### Selecting from crystals that contain cadmium by bulk modulus

Which of 13 crystals that contain cadmium has a bulk modulus of 34.3 GPa, to within 4.0 GPa? We calculate the bulk modulus with MACE-MPA-0 in MACE 0.3.16, one candidate at a time. The formation energy of each candidate is known from earlier calculations and is listed below.

| candidate | formation energy (eV/atom) |
|---|---|
| CsLuCdS3 (Cmcm) | −1.414 |
| Ca3Li3CdPb (R-3m) | −0.142 |
| Zn2CdHg3Te6 (Cm) | −0.331 |
| MgSc2In2CdO8 (Pm) | −2.393 |
| MgZn4CdO6 (P3) | −1.694 |
| CdCuSeS (Pmm2) | −0.331 |
| MgZn2Cd2O5 (R3m) | −1.594 |
| CdBi2O6 (P4_2/mnm) | −1.033 |
| MgMnCd2S4 (Pm) | −0.825 |
| GaCd2CuTe4 (Cm) | −0.360 |
| MgZn3Cd3O7 (Cm) | −1.536 |
| Ga2Cd3SnO8 (Cm) | −1.591 |
| Mg2ZnCdO4 (P4/mmm) | −1.959 |

A useful guide comes from earlier results for crystals that contain cadmium. Those with a higher formation energy mostly have a lower bulk modulus, so we pick candidates with this in mind.

The first candidate is Ga2Cd3SnO8, and its bulk modulus comes out as 131.1 GPa.

Too high, then, and so the next candidate should have a higher formation energy. We take Ca3Li3CdPb (−0.142 eV/atom) and find 22.1 GPa.

The result is below the target. We therefore try Zn2CdHg3Te6, with a lower formation energy of −0.331 eV/atom, and obtain 36.7 GPa.

The search is finished, since this crystal comes close enough to 34.3 GPa. It took three runs.